### Tuning the in-plane stress of Al4C3 (R-3m) by biaxial strain in the (0001) plane

We ask at which biaxial strain in the (0001) plane the in-plane stress of Al4C3 (R-3m) reaches −4.068 GPa, within 0.700 GPa, and answer with PBE+D3 calculations in CP2K. Runs are available at -1.6, -0.8, +0.8 and +1.6 % and at no other setting.

We start at −1.6 % and obtain −7.565 GPa. It is known that more stretching needs more tensile stress. As the present result is too low, the search continues with +0.8 % and finds 3.395 GPa. From the last two runs, a linear estimate puts the target at about −0.83 %. The run at −0.8 %, the nearest available setting, returns −3.638 GPa. This falls inside the tolerance, and no further run is needed.